## Crystals of space group I-4 that contain sulfur: screening by band gap

The aim is to find, among 16 crystals of space group I-4 that contain sulfur, one with a band gap of 2.962 eV (tolerance 0.100 eV). Candidates are calculated one by one using r2SCAN+rVV10 in VASP 6.6.1. The crystal structures had been relaxed beforehand with r2SCAN, not with the method used for these calculations.

The table below gives the known mean atomic mass for every candidate.

| candidate | mean atomic mass (u) |
|---|---|
| HfSnS4 | 70.91 |
| ZnAu2SnS4 | 88.28 |
| ZnAg2SnS4 | 66.01 |
| Al2CuAuS4 | 55.34 |
| Al4SeC2S | 30.37 |
| Cu2ZnSnS4 | 54.93 |
| MgHg4S5 | 98.70 |
| ZnGa2S4 | 47.58 |
| ZnAl2S4 | 35.37 |
| Li2ZnSnS4 | 40.78 |
| Ga2CuAuS4 | 66.03 |
| ZnAlGaS4 | 41.48 |
| MoSnS4 | 57.15 |
| GaCuHg2S4 | 82.84 |
| ZnIn2S4 | 60.47 |
| TiSnS4 | 49.14 |

The choice was guided by earlier results for crystals of space group I-4 that contain sulfur: where the mean atomic mass is higher, the band gap is mostly smaller.

The first candidate is Al2CuAuS4, with a band gap of 1.669 eV. Too low. Moving to a lower mean atomic mass, the search takes ZnAl2S4, at 35.37 u, which returns 3.626 eV. On a linear estimate the target corresponds to a mean atomic mass of about 42.15 u. Among those left, ZnAlGaS4 lies closest with 41.48 u. Its result is 3.479 eV. With the result too high, the next choice is TiSnS4, which has a higher mean atomic mass (49.14 u). The calculation gives 1.284 eV. The value is below the target, so ZnGa2S4 is chosen for its lower mean atomic mass of 47.58 u. Its result is 2.904 eV. As this is close enough to the target of 2.962 eV, no further crystals were examined.